The task is to find the shear strain ε_xy at which the energy above the undeformed crystal of C (diamond) reaches 5.2 meV/atom, within 0.8 meV/atom. Calculations with r2SCAN in the unnamed plane-wave code answer this. Calculations are available only at +0.29, +0.57, +0.86, +1.14, +1.43, +1.71 and +2 %.

The starting point is +0.86 %. There the value is 3.1 meV/atom. A result that is too low calls for a change of setting. The change is chosen because the energy rises as the crystal is deformed further. +1.43 % is taken next. It yields 8.5 meV/atom.

Between +0.86 % and +1.43 % the value passes the target. The next run is placed at +1.14 %. It gives 5.4 meV/atom. The result matches the target of 5.2 meV/atom within the tolerance. No further run is needed.